The target is a density of 5.416 g/cm³ for ZnSe (zinc blende), within 0.020 g/cm³. The setting to vary is share of Se replaced by Te. Each run uses vdW-DF-cx in SIESTA. The settings at which a calculation may be performed are restricted to 0, 25, 50, 75 and 100 %.

The first run is at 100 %. It gives 5.483 g/cm³. The first run used a setting at one end of the range. Its result was too high. Only settings on one side remain. The next run uses 50 %. It gives 5.340 g/cm³. A straight line through the last two runs reaches the target at about 77 %. The nearest available setting is 75 %. It gives 5.421 g/cm³. This is within the tolerance. The search ends here.

The table shows each run in turn. The first row is the first run made.

```
share replaced (%),density (g/cm³)
100,5.483
50,5.340
75,5.421
```